Among 9 crystals that contain gallium, the aim is to find one whose minimum direct gap is 2.2 eV, within 0.1 eV. Each candidate is calculated in turn with rSCAN using GPAW. All structures used here had previously been relaxed with r2SCAN.

Already available for all candidates is the mean atomic mass, listed here:

| candidate | structure | mean atomic mass (u) |
|---|---|---|
| AlGaO3 | R3c | 28.94 |
| Mg2GaCuSe4 | I-42m | 62.22 |
| GaN | rock salt | 41.87 |
| ScAl2GaSe6 | R3 | 64.25 |
| Ga5As3P2 | Imm2 | 63.53 |
| ScGa2In3N6 | C2/m | 51.08 |
| GaCuO2 | P6_3/mmc | 41.32 |
| SrGaGeH | P3m1 | 57.75 |
| Sc3Ga2InN6 | C2 | 39.43 |

In earlier results for crystals that contain gallium, mean atomic mass and minimum direct gap have mostly moved in opposite directions, a higher mean atomic mass going with a smaller minimum direct gap. This helps decide which candidate to try. For the first candidate, ScGa2In3N6, the result is 1.9 eV. Since the value is too low, the search turns to a lower mean atomic mass, choosing GaCuO2 (41.32 u). It gives 2.1 eV. The search ends with GaCuO2, whose value of 2.1 eV is close enough to 2.2 eV, after two runs.